### Selection by mean nearest-neighbour distance among crystals of space group R3m

Target: a mean nearest-neighbour distance of 2.7024 Å within 0.0200 Å, among 10 crystals of space group R3m. Each candidate is calculated in turn with PET-MAD-S 1.6 in UPET. The table gives the mean atomic mass, already known, for every candidate.

<table>
<tr><th>candidate</th><th>mean atomic mass (u)</th></tr>
<tr><td>La3AgIr8</td><td>171.86</td></tr>
<tr><td>Ga3In2P5</td><td>59.37</td></tr>
<tr><td>MgGaInO4</td><td>38.98</td></tr>
<tr><td>Ga2AsN</td><td>57.09</td></tr>
<tr><td>CdSnP2</td><td>73.27</td></tr>
<tr><td>CuSbTe2</td><td>110.13</td></tr>
<tr><td>Cd5Se2S3</td><td>81.62</td></tr>
<tr><td>In5AsN4</td><td>70.50</td></tr>
<tr><td>MgHgS2</td><td>72.25</td></tr>
<tr><td>ZrHf4CN4</td><td>87.32</td></tr>
</table>

For crystals of space group R3m, earlier results link a higher mean atomic mass mostly to a larger mean nearest-neighbour distance. The search uses this to choose candidates.

1. For CdSnP2, the first candidate, the mean nearest-neighbour distance is 2.5062 Å.
2. Too low. Next is CuSbTe2, whose mean atomic mass is higher at 110.13 u, giving 2.6896 Å.

This crystal meets the target 2.7024 Å within the tolerance and ends the search after two runs.